Which of 12 crystals that contain carbon gives a transverse speed of sound of 3.364 km/s? We accept results within 0.080 km/s. Calculations use MACE-MPA-0 in MACE, one candidate at a time.

The table below shows the volume per atom for each candidate. These values come from earlier calculations.

| candidate | volume per atom (Å³) |
|---|---|
| Ti3SnC (Pm-3m) | 14.99 |
| Zr4CN3 (Pm-3m) | 12.38 |
| TiCO4 (F-43m) | 16.47 |
| NbSnC2 (P-4m2) | 15.62 |
| Hf2Ti3C2N3 (Imm2) | 10.74 |
| TiCrC2 (P4/mmm) | 9.18 |
| Hf2TaNbC4 (P4/mmm) | 11.89 |
| AlWMoC (P3m1) | 13.14 |
| HfNb3C4 (Pmmn) | 11.59 |
| Ta2NbC3 (Pmc2_1) | 12.29 |
| Zr6CO (P312) | 18.67 |
| ZrTaSiC (P4/mmm) | 15.11 |

The choice is guided by earlier results for crystals that contain carbon. They show that a larger volume per atom mostly comes with a lower transverse speed of sound. We start with Hf2Ti3C2N3. The result is 4.525 km/s. This is too high. So we pick a crystal with a larger volume per atom: Ti3SnC, at 14.99 Å³. It gives 3.391 km/s. This crystal meets the target of 3.364 km/s within the tolerance. We stop here, after two runs.